Target: a density of 2.90 g/cm³, within 0.10 g/cm³. Candidates: 11 crystals that contain phosphorus. Method: rVV10 in the unnamed code, one candidate per run.

For guidance, the mean atomic mass of each candidate is given here.

```
candidate  structure  mean atomic mass (u)
CrPS4           C2/m                    35
Al2B4PN5          Cm                    17
ScPbPCl2       P-6m2                    71
FePTe3          C2/m                    94
B3PN2           Cmcm                    15
ZnIn2P2I2        R3m                    87
Ge3As2P         C2/m                    66
AlBP2           C2/m                    25
Mn2PBr          P3m1                    55
AlBPN           P3m1                    21
SiGeP2          P3m1                    41
```

Earlier results for crystals that contain phosphorus show that a higher mean atomic mass mostly goes with a higher density. This guides the choice.

The first candidate is Al2B4PN5, with a density of 2.22 g/cm³.

Below the target. Next is CrPS4, whose mean atomic mass is higher at 35 u, giving 2.85 g/cm³.

The search ends here. This crystal meets the target of 2.90 g/cm³.